The task is to locate the biaxial strain in the (001) plane at which GaAlP2 (P-4m2) reaches a volume per atom of 20.512 Å³, with a tolerance of 0.040 Å³. Calculations were done with PBEsol in VASP. Only the following settings can be checked: -2, -1, 0, +1 and +2 %.

Starting at 0 % yields 20.290 Å³. The value so far is too low. Since stretching a crystal usually gives it more volume, the next run moves to +1 %, which gives 20.495 Å³. This lies within tolerance of the target of 20.512 Å³, and the search ends after two runs.